At which biaxial strain in the (001) plane does the mean nearest-neighbour distance of TiW (CsCl type) come to 2.7165 Å? The tolerance is 0.0005 Å. To answer this, I ran PBEsol calculations in VASP 6.6.1. The calculations can only be done at -1, -0.5, 0, +0.5 and +1 %.

The search begins at +1 %. Here the result is 2.7256 Å. So far the result is too high. Since stretching a crystal usually moves its atoms apart, the next setting should be 0 %. The run with 0 % gives 2.7195 Å. The last two runs define a straight line. This line reaches the target at roughly -0.49 %. The run at the nearest setting, -0.5 %, gives 2.7167 Å. This is within the tolerance. The search is complete.